## Biaxial strain in the (010) plane as a control on the in-plane stress of Si3Ge2SnN8 (Pm)

Using PET-MAD-S 1.6 in UPET, we look for the biaxial strain in the (010) plane that brings the in-plane stress of Si3Ge2SnN8 (Pm) to 5.0 GPa, allowing a tolerance of 0.9 GPa. It should be kept in mind that the calculations were restricted to -2.4, -1.2, +1.2 and +2.4 %.

We begin at −2.4 %, where the calculation yields −9.6 GPa.

The current value is too low, and the physics offers a clear guide here: more stretching needs more tensile stress. Following this, the search turns to +1.2 %, where the value is 4.7 GPa. That result is close enough to the target, so no further runs are needed. In total the search took two runs.